Search for the biaxial strain in the (001) plane that brings the volume per atom of AlGaO3 (Cm) to 10.148 Å³, within 0.020 Å³. The values are calculated with PBEsol in VASP. The calculations can be done at -1, 0, +1 and +2 % and at no other setting.

The first run is at 0 %. It gives 10.002 Å³. Because stretching a crystal usually gives it more volume and the current value is too low, the next setting to try is +2 %. This yields 10.293 Å³. From the last two runs, a straight line puts the target at about +1.0 %. At +1 % the value is 10.146 Å³. The tolerance is met. The search stops here.

Below is every run from the text above, in the order of calculation.

```
strain (%),volume per atom (Å³)
0,10.002
2,10.293
1,10.146
```